The goal here is to find, among 12 phosphorus-doped crystals, one with a maximum gap near the Fermi level of 0.61 eV, within 0.03 eV. Candidates were calculated one after another with GFN1-xTB in tblite.

The table lists the change in volume per atom of the candidates, as obtained in earlier calculations.

| candidate | crystal structure | defect | change in volume (%) |
|---|---|---|---|
| Si5PbC6 | P3m1 | P-doped, cell of 36 atoms | 3.74 |
| WMoSe4 | Pmma | P-doped, cell of 24 atoms | −1.59 |
| Si5Ge3 | Pmm2 | P-doped, +1.5% biaxial strain in the (001) plane, cell of 32 atoms | −0.75 |
| WMoSe3S | Cm | P-doped, cell of 24 atoms | −1.04 |
| GeC | P3m1 | P-doped, cell of 30 atoms | 5.34 |
| WSe2 | P6_3/mmc | P-doped, cell of 24 atoms | −1.71 |
| MoSe2 | P6_3/mmc | P-doped, cell of 24 atoms | −1.37 |
| Si7SnC8 | Cm | P-doped, cell of 32 atoms | 3.38 |
| W4TeS7 | P3m1 | P-doped, cell of 36 atoms | −0.64 |
| Ge | P4_32_12 | P-doped, cell of 24 atoms | −0.24 |
| Si2GeC3 | P3m1 | P-doped, cell of 24 atoms | −0.41 |
| WMoSe2S2 | P3m1 | P-doped, cell of 36 atoms | −0.64 |

Among phosphorus-doped crystals, a larger change in volume per atom has mostly gone with a larger maximum gap near the Fermi level in earlier results, and the search uses this.

First in line is P-doped Si2GeC3. Its maximum gap near the Fermi level is 0.86 eV. Since the value is too high, the next candidate should have a smaller change in volume per atom. That is P-doped WSe2, at −1.71 %, and it yields 0.60 eV. So this is the crystal we were after, and no further candidates need checking.